## The biaxial strain in its plane at which TaNbPdS6 (single layer) attains a specified film height

This brief records a search for the biaxial strain in its plane that brings the film height of TaNbPdS6 (single layer) to 3.575 Å, to within 0.008 Å, using PBEsol as implemented in VASP. Results can be obtained at 0, +1, +2 and +4 %. Intermediate or additional settings are not available.

Starting at +4 %, the value obtained is 3.500 Å.

An extreme setting was used for the first run, and the resulting value fell short of the target. The remaining settings all lie on one side of it. Of these, +2 % came next and gave 3.575 Å.

This meets the target within the tolerance. The search concludes after two runs.